Calculations with r2SCAN+rVV10 in the unnamed plane-wave code, made one candidate at a time, are used to find which of 11 crystals of space group I-42m that contain oxygen reaches a lattice parameter c of 7.875 Å, within 0.030 Å. The table below gives the mean atomic mass, already known, for each of the candidates.

```
candidate  mean atomic mass (u)
SrLaZr2O6                 50.50
LaScGa2O6                 41.93
SrCaSn2O6                 46.11
Be3CoO4                   18.75
KTi2BiO6                  43.98
SrLaTi2O6                 41.83
LaYGa2O6                  46.33
MgBe3O4                   14.42
ZnBe3O4                   19.55
KHf2BiO6                  70.11
KZr2BiO6                  52.65
```

Earlier results for crystals of space group I-42m that contain oxygen show that those with a higher mean atomic mass mostly have a larger lattice parameter c as well, which helps to guide the choice.

1. Beginning with KHf2BiO6, we obtain a lattice parameter c of 8.317 Å.
2. Too high, so we turn to a lower mean atomic mass, choosing LaScGa2O6 (41.93 u), which gives 7.625 Å.
3. From the last two results, the linear estimate is a mean atomic mass of about 52.11 u. KZr2BiO6 comes nearest among those not yet tried, with 52.65 u, and gives 8.384 Å.
4. A linear estimate from the two latest results places the target at about 45.46 u in mean atomic mass. SrCaSn2O6, at 46.11 u, is the closest remaining candidate, giving 8.167 Å.
5. The last result is too high. Going to a lower mean atomic mass means KTi2BiO6, with 43.98 u, and its result is 7.881 Å.

That settles it: this is the crystal that meets the target of 7.875 Å.